# Finding the biaxial strain in the (001) plane that gives Rb2SnO2 (P2_12_12_1) a target mean nearest-neighbour distance

At which biaxial strain in the (001) plane does the mean nearest-neighbour distance of Rb2SnO2 (P2_12_12_1) come to 2.374 Å, within 0.001 Å? To answer this, PBE calculations are run in VASP at several settings. Only the settings -1.5, -1, -0.5 and 0 % can be computed.

The starting point is 0 %, and the result there is 2.383 Å. A result that is too high can be corrected with a known relation, namely that stretching a crystal usually moves its atoms apart. Following it, the search continues at −0.5 %, which gives 2.381 Å. This is closer, but the target has not yet been reached. The next run continues in the same direction, at −1.5 %, and gives 2.374 Å. This result is within the tolerance, so the search ends here.